Locating a given ionisation energy among films that contain barium

The aim was to find which of 14 films that contain barium had an ionisation energy of 6.4 eV, within 0.2 eV. The ionisation energy was calculated with PBE in GPAW for one candidate at a time.

Earlier calculations had already provided the band gap for each candidate, as shown below.

```
candidate,crystal structure,film,band gap (eV)
BaSrZrHfO6(100),I-4,11.7 Å,3.6
BaAl2Si2(010),Pnma,8.5 Å,0.4
Ba2HfO4(001),I4/mmm,20.4 Å,2.8
BaZrS3(001),Pnma,14.1 Å,1.1
BaMgC2O6(11-20),R-3m,7.6 Å,3.8
BaLi2Si(100),Pmmn,9.3 Å,0.4
BaSeO4(100),Pnma,4.6 Å,4.0
BaCaF4(11-20),R-3m,4.2 Å,5.7
BaSeS(010),Cc,9.9 Å,1.2
BaLiBi(10-10),P-62m,21.8 Å,0.5
BaHfBiSb(11-20),R3m,4.4 Å,0.8
BaPbCl4(110),–,"10 Å, Pb at the surface",3.6
Ba2LaNbO6(010),C2/m,12.3 Å,2.5
Ba2SO(11-20),P3m1,9.2 Å,2.1
```

Earlier work on films that contain barium had shown a general tendency for a larger band gap to accompany a higher ionisation energy, and the search followed this tendency.

For BaSrZrHfO6(100), the first candidate, the calculated ionisation energy was 5.7 eV. As the value fell short of the target, the next candidate was BaSeO4(100), whose band gap was larger at 4.0 eV. The result was 7.0 eV. A linear estimate based on the last two results gave a band gap of about 3.8 eV. The candidate BaMgC2O6(11-20), with 3.8 eV, was closest and resulted in 6.4 eV. This crystal satisfied the requirement of 6.4 eV, and the search closed after three runs.